The question addressed by these PET-OMAD-S+D3(BJ) calculations in UPET is at which pressure the volume per atom of RuS2 (Pa-3) equals 14.113 Å³, within a tolerance of 0.030 Å³. Only the settings 0, 3, 6 and 9 GPa were available for the runs.

At 9 GPa, the first calculation gives a value of 13.519 Å³. At this point the result is too low. It is known that pressure lowers the volume per atom. This points the search toward 3 GPa, where the value is 13.892 Å³. From the last two runs, a linear estimate puts the target at about -0.6 GPa. The closest setting available is 0 GPa, and there the result is 14.101 Å³. This is within the tolerance of the target, so the search ends here.